Ga3InTe4 (P3m1): determination of the strain along [1-100] under uniaxial stress that yields a target mean nearest-neighbour distance

The strain along [1-100] under uniaxial stress at which the mean nearest-neighbour distance of Ga3InTe4 (P3m1) equals 2.6202 Å within 0.0006 Å is sought. Calculations are carried out with PBE+D3(BJ) in VASP. Calculations can be performed only at -2, -1, 0, +1 and +2 %.

The first run is made at 0 % and gives 2.6288 Å. The value obtained so far is too high. Since stretching a crystal usually moves its atoms apart, the next run is made with -2 %, which gives 2.6201 Å.

With this result inside the tolerance, the search is complete after two runs. For a result of exactly 2.6202 Å, interpolation between the runs gives a setting of approximately -1.98 %.